Adjusting strain along [100] under uniaxial stress to reach a target volume per atom in MoSn2S6 (C2/m)

The task is to find the strain along [100] under uniaxial stress that brings the volume per atom of MoSn2S6 (C2/m) to 21.339 Å³ within 0.010 Å³. To this end, calculations were performed with rev-vdW-DF2 in VASP. Runs are possible at -2, -1, 0, +1 and +2 % and at no other settings.

The initial run was made at 0 % and produced 21.446 Å³. It is established that stretching a crystal usually gives it more volume. Given that the value so far is too high, the next setting to examine is -1 %, and its result is 21.377 Å³.

A linear estimate from the last two results places the target at about -1.6 %. The run was made at -2 %, the closest setting available, and yielded 21.310 Å³. No setting meets the tolerance. The neighbouring settings -2 % and -1 % give results on either side of the target of 21.339 Å³, but neither lies close enough to it. The closer of the two is -2 %, at 21.310 Å³. Linear interpolation between the two results places the target at approximately -1.6 %.